The density of In2TeC (R3m) is to reach 6.23 g/cm³, within 0.01 g/cm³, by a suitable choice of biaxial strain in the (0001) plane. Calculations with PBEsol in VASP find it. We may compute the crystal at 0, +0.5, +1 and +1.5 % and at no other setting.

Run 1, at 0 %, gives 6.29 g/cm³.

So far the result is too high, and stretching a crystal usually lowers its density. This points to +1 %, which gives 6.19 g/cm³.

A straight line through the last two runs reaches the target at about +0.60 %. The nearest available setting is +0.5 %, which gives 6.24 g/cm³.

This is within the tolerance, and the search stops here, after three runs.